Searching crystals that contain lanthanum for a target mean nearest-neighbour distance

Among 9 crystals that contain lanthanum, one with a mean nearest-neighbour distance of 2.5638 Å is sought, within 0.0200 Å. The candidates are calculated one by one with SevenNet-l3i5 in SevenNet. The mean atomic masses of all candidates are known in advance. They are shown below.

| candidate | structure | mean atomic mass (u) |
|---|---|---|
| LaIrGe | I4_1md | 135 |
| LaAuSn | P6_3mc | 152 |
| La2YAlO6 | P3m1 | 49 |
| LaCo2As2 | I4/mmm | 81 |
| Sr2LaNbO6 | P4/mmm | 50 |
| LaMg2PO2 | I4/mmm | 42 |
| LaSn2PbO6 | R32 | 68 |
| LaTaO4 | Cmmm | 64 |
| La2MgSiO6 | P4/mmm | 43 |

For crystals that contain lanthanum, earlier data link mean atomic mass and mean nearest-neighbour distance. A higher mean atomic mass mostly comes with a larger mean nearest-neighbour distance. The search follows this link. The search starts with Sr2LaNbO6. The result is 2.2737 Å. The last result is too low. A higher mean atomic mass should help, so LaCo2As2 (81 u) is calculated. It gives 2.5247 Å. The value falls short of the target. The search moves to a higher mean atomic mass. LaIrGe has 135 u and gives 2.6294 Å. The search ends here without a match. Based on the results so far and the rule that guided the search, the wanted crystal should have a mean atomic mass between 81 u and 135 u. None of the untried candidates falls in that range. The closest result was that of LaCo2As2, at 2.5247 Å.